Screening of crystals of space group P3m1 by density

Of 8 crystals of space group P3m1, the one whose density equals 5.63 g/cm³ to within 0.30 g/cm³ is to be identified. Calculations are done singly, with PET-OMat-S using UPET 0.3.1. The candidates and their known values of the mean atomic mass are listed below.

```
candidate   mean atomic mass (u)
Li18Si5Ge3                 18.59
VGe2B                      51.75
VSi4C5                     22.33
HfMo2CN2                   68.40
AlIn2SbAs4                 84.76
AlCoIr2                   117.59
Si5Ge                      35.51
InBPN                      42.65
```

The choice is guided by a trend seen in earlier results for crystals of space group P3m1: where the mean atomic mass is higher, the density is mostly higher as well.

The search began with Li18Si5Ge3. Its density came out as 2.04 g/cm³. The result falls short of the target. The next candidate is therefore InBPN, whose mean atomic mass is higher at 42.65 u. Its result was 5.02 g/cm³. A linear estimate from the last two results placed the target at a mean atomic mass of about 47.58 u. The nearest candidate left was VGe2B (51.75 u), which gave 5.57 g/cm³. The result matches the target of 5.63 g/cm³, so this is the crystal that was looked for. The search took three runs.